We look among 10 crystals that contain nitrogen for one with a volume per atom of 12.25 Å³, within 0.10 Å³. The volume per atom is calculated with PET-OMAD-S+D3(BJ) in UPET, one candidate after another.

As a guide, the following table lists the known mean atomic mass of each candidate.

```
candidate	structure	mean atomic mass (u)
Al2InN3	R3	35.1
HfSiGeN4	Pm	47.9
GaN	NiAs type	41.9
MgZn3Si2Sn2N8	C2	39.1
Sc2AlGaN4	Cm	30.3
Ta3N5	Imm2	76.6
Ga2InN3	Cmc2_1	49.4
AlBN2	P-4m2	16.5
YSc2InN4	R-3m	43.7
AlIn2N3	P3m1	49.8
```

The search is guided by a trend seen in earlier results for crystals that contain nitrogen, namely that those with a higher mean atomic mass mostly also have a larger volume per atom. For MgZn3Si2Sn2N8, the first candidate, the calculation yields 11.63 Å³. To raise the value, the next candidate is YSc2InN4, with a higher mean atomic mass, namely 43.7 u. Its result is 11.96 Å³. A linear estimate based on the last two points places the target at a mean atomic mass of roughly 47.7 u. We therefore calculate HfSiGeN4, whose mean atomic mass of 47.9 u is closest, and obtain 12.27 Å³. Since the result falls within the tolerance, the search ends with this crystal.